A search among crystals that contain germanium for a chosen mean nearest-neighbour distance

The question was which of 12 crystals that contain germanium had a mean nearest-neighbour distance of 2.11 Å, within 0.04 Å. The mean nearest-neighbour distance was calculated for one candidate at a time with rev-vdW-DF2 in VASP 6.6.1. The mean atomic mass of each candidate was already known and is listed in the following table.

```
candidate	structure	mean atomic mass (u)
MgGe2SnO4	I4mm	44
Si4GeC3	P3m1	28
GeS2	P6_3/mmc	46
Sc2GeTe	R-3m	73
GeSnO2	Pma2	56
MgGe2Sn3O6	P4mm	52
Zr2Si3GeC4	R3m	39
GeSnSe3S	Pm	77
Sc2GeSnTe5	R3m	102
MgGe2SnTe5	P3m1	103
Si6Ge3Pb2C5	P3m1	54
W3Si5Ge	Cm	85
```

In selecting candidates, I relied on the trend found earlier for crystals that contain germanium: those with a higher mean atomic mass mostly showed a larger mean nearest-neighbour distance.

1. First, W3Si5Ge was calculated, with a result of 2.61 Å.
2. As the result lay above the target, Si6Ge3Pb2C5 was taken next for its lower mean atomic mass of 54 u, and it gave 2.11 Å.

The search therefore ended with this crystal, which came within the tolerance of the target.